Picking one of the crystals of three elements by its band gap

There are 12 crystals of three elements to choose from. The target is a band gap of 1.63 eV, with a tolerance of 0.20 eV. The candidates are calculated one after another with GLLB-SC in GPAW 26.7.0. These calculations start from structures that had already been relaxed with HSE06.

The mean atomic mass is already known for every candidate. It is listed in the table below.

```
candidate  structure  mean atomic mass (u)
CaSi2O5         C2/c                  22.0
NaNbO3          P4mm                  32.8
Si3Ge3N8          C2                  29.6
Si6Ge5C         P31m                  45.3
Ge2Bi2Se5         Cm                 106.5
GaInP2          P3m1                  61.6
ZnGeO3           R-3                  37.2
ZrTiO4         I-4m2                  33.8
KNbO3           P4mm                  36.0
Li2CO3      P6_3/mcm                  12.3
CdTiO3        I4/mcm                  41.7
Mg5TeSe4        I4/m                  56.5
```

We use a trend to guide the search. For crystals of three elements, earlier results link a higher mean atomic mass to a smaller band gap in most cases. First, ZrTiO4 is calculated. The result is 4.47 eV. The value lies above the target. A crystal with a higher mean atomic mass is therefore next. This is GaInP2, at 61.6 u. The result is 1.16 eV. Following a linear estimate, the target should lie at a mean atomic mass of about 57.7 u. No remaining crystal is closer to this than Mg5TeSe4, at 56.5 u. Its result is 3.39 eV. After three runs, no matching crystal was found. The search rule and the earlier results set the expected mean atomic mass between 56.5 u and 61.6 u. However, no untried candidate has a mean atomic mass in this interval. The nearest result belongs to GaInP2, with a value of 1.16 eV.